**Finding the biaxial strain in the (0001) plane that gives TiSi2C3 (P3m1) a chosen maximum zone-centre phonon frequency without LO shift**

Using PBEsol in GPAW, we look for the biaxial strain in the (0001) plane that brings the maximum zone-centre phonon frequency without LO shift of TiSi2C3 (P3m1) to 803.0 cm⁻¹, within 1.0 cm⁻¹. Here the calculation accepts only a few settings, namely -1.5, -0.75, 0, +0.75 and +1.5 %.

A first calculation at 0 % gives 816.3 cm⁻¹. The value lies above the target. A single run gives no direction, so we add a second run at +1.5 %, which gives 802.9 cm⁻¹. This result meets the target within the tolerance, and the search ends.